The aim is to find the biaxial strain in the (001) plane at which FeCoAs2 (Pmn2_1) reaches a density of 8.362 g/cm³, to within 0.020 g/cm³. We use PBEsol calculations, run in VASP. The workflow supports runs at -2.4, -1.2, 0, +1.2 and +2.4 % and at no other settings.

Our first run is at 0 % and gives 8.573 g/cm³. With the value too high at this point, the physics helps: stretching a crystal usually lowers its density. Following that, the next setting is +1.2 %, which gave 8.460 g/cm³. Following a straight line through the last two runs, the target falls at about +2.2 %. So the next run is at +2.4 %, the nearest available setting, giving 8.349 g/cm³. That is within the tolerance, so the search stops here.